We search 16 crystals of space group I-4m2 for a volume per atom of 26.2 Å³, within 0.8 Å³, calculating one candidate at a time with PBEsol in VASP.

The mean atomic mass of each candidate is already known and listed below.

```
candidate,mean atomic mass (u)
Si7Ge3,41.4
TaSi4Ge5,65.6
Si2Ge3Sn,65.5
La2Ti3PdO10,43.0
HfSi2PbO8,47.5
CrMoC,53.3
InSi2PO8,27.5
ZrBN2Cl,33.1
In3SbN2,82.4
Si3GeC2,30.2
CdHgTeSe,129.9
Zr2TiSiO8,32.2
PbSb2Te4,137.3
Hg5SeS4,121.0
ScTaO4,48.3
Si2GeC3,27.5
```

Previous work on crystals of space group I-4m2 shows that their mean atomic masses and volumes per atom mostly increase together, which guides the selection. We begin with Si2GeC3. Its volume per atom comes out as 10.8 Å³. To raise the result, we choose In3SbN2, whose mean atomic mass of 82.4 u is higher. The calculation gives 20.7 Å³. The last two results, joined by a straight line, reach the target at a mean atomic mass of about 112.9 u. Next comes Hg5SeS4, the closest left at 121.0 u, which gives 26.2 Å³. This result lies within the tolerance, which identifies the crystal being searched for.